# Crystal selection by electron affinity among films that contain zinc

The question is which of 9 films that contain zinc has an electron affinity equal to 3.73 eV to within 0.05 eV. Candidates are calculated one after another with PBE, using the unnamed code.

The candidates and their band gap, as obtained in earlier calculations:

```
candidate          crystal structure                    film  band gap (eV)
ZnCdTe2(11-20)                  P3m1                  11.3 Å            1.5
ZnCdSe2(11-20)                   R3m                   4.2 Å            2.1
Ba2ZnMoO6(110)                 Fm-3m                   5.8 Å            2.1
ZnBe3Te2S2(11-20)                R3m                   7.7 Å            2.2
MgZn2O3(010)                  Cmc2_1                  17.0 Å            1.6
ZnHgO2(11-20)                   P3m1                   5.1 Å            1.5
Zn6Cd2TeS7(11-20)                  –  8 Å, Te at the surface            2.2
TiZnO3(010)                   Pna2_1                   5.1 Å            3.0
ZnCd2Se2S(100)                 I-4m2                   8.4 Å            1.5
```

For films that contain zinc, earlier results indicate that band gap and electron affinity mostly move in opposite directions: a larger band gap goes with a smaller electron affinity. This relation is used to select candidates.

Candidate 1: TiZnO3(010). Calculated electron affinity: 3.53 eV. The value is too low. ZnBe3Te2S2(11-20), with its smaller band gap of 2.2 eV, is calculated next and yields 3.33 eV. For ZnBe3Te2S2(11-20), the deviation from the target increased, against the expected tendency. This shows that band gap is not the only factor. The search proceeds. Since the value falls short of the target, the search moves to a smaller band gap. MgZn2O3(010), at 1.6 eV, gives 4.60 eV. To lower the result, ZnCdSe2(11-20) is chosen, whose band gap is larger (2.1 eV). Its value is 3.73 eV. The search is complete: the crystal sought has been identified after four runs.